### Selecting one of the crystals of space group Cm by its lattice parameter c

The question here is which of 9 crystals of space group Cm has a lattice parameter c of 7.01 Å, to within 0.03 Å. I calculated the lattice parameter c of the candidates one after another with r2SCAN0, using the unnamed plane-wave code. The table below gives the known mean atomic mass of every candidate.

```
candidate,mean atomic mass (u)
Mg2Cd2TeS3,62.15
MgCdTeS,74.09
MgCdS2,50.21
ZnAu2SnSe3S,105.88
Ca3NbVO8,30.16
MgCdTe2,97.98
Mg2Cd2Te3S,86.04
ZnCu2SnSe3S,72.52
ZnAg2SnSe3S,83.60
```

For crystals of space group Cm, previous results indicate that the lattice parameter c is mostly larger when the mean atomic mass is higher. This guided my selection.

I started the search with MgCdTe2, whose lattice parameter c came out as 7.93 Å. The result lies above the target, which calls for a lower mean atomic mass. I took MgCdS2, at 50.21 u, and its calculation gave 7.03 Å. This crystal is therefore the one I was looking for.